The aim is a median optical transition energy of 2.04 eV for Ge (P4_32_12), with a tolerance of 0.01 eV. The required biaxial strain in the (100) plane is located by a series of LDA calculations in VASP 6.6.1. The settings considered here are restricted to -1.5, 0, +1.5 and +3 %.

At -1.5 %, a value of 2.06 eV is obtained.

Since the result at the outermost setting already exceeded the target, only settings on one side were left. The calculation was then repeated with +1.5 %, which gave 1.97 eV.

The results at -1.5 % and +1.5 % enclose the target. A run at 0 %, between the two, gives 2.04 eV.

With this value, the target of 2.04 eV is met within the tolerance, so the search was ended after three runs.

In the table below, the runs are reproduced in the order in which they were made.

```
strain (%)  median optical transition energy (eV)
-1.5                                         2.06
1.5                                          1.97
0                                            2.04
```